### Tuning the bulk modulus of CdTe (zinc blende) by varying the share of Te replaced by Se

I wanted to know at which share of Te replaced by Se the bulk modulus of CdTe (zinc blende) would come to 37.48 GPa, within 0.50 GPa. This was worked out with PBE calculations in VASP. The only settings at which runs could be carried out were 0, 25, 50, 75 and 100 %.

The first run, at 75 %, gave 42.65 GPa.

The value was above the target. Since one run could not show the direction, a second run was made at 50 %, which gave 39.75 GPa.

A linear estimate based on the last two runs gave about 30 %. The run at the nearest available setting, 25 %, gave 37.57 GPa.

The run at 25 % gave 37.57 GPa, which met the target of 37.48 GPa. In total, three runs were needed.